At which biaxial strain in the (010) plane does the minimum direct gap of SrGa2Se4 (Cccm) come to 1.965 eV, within 0.007 eV? This was determined from PBEsol+D3 calculations in GPAW. Each structure had been relaxed with r2SCAN before the present calculations. Within this study, runs can be made at -1.2, 0, +1.2 and +2.4 % and at no other setting.

At +2.4 %, the initial calculation yields 2.010 eV.

+1.2 % was tried next, because the first run, made at the end of the range of settings, gave a value that was too high and left candidates on one side only. It gave 1.966 eV.

This lies within the tolerance, and the search for 1.965 eV ended after two runs.